**Finding the right strain along [001] under uniaxial stress for a chosen transverse strain in HfO2 (P4_2/nmc)**

We look for the strain along [001] under uniaxial stress that gives HfO2 (P4_2/nmc) a transverse strain of 0.10 %, within 0.02 %. Each run is a PBEsol calculation in VASP. Runs were possible at a fixed set of settings only. These were -2, -1, +1 and +2 %.

At -2 %, the calculation gives 0.23 %. It is known that a crystal that is stretched in one direction usually shrinks across it. With the value too high, the search turns to -1 %. The result there is 0.11 %. That meets the target of 0.10 %. The answer is -1 %, with 0.11 %, found after two runs.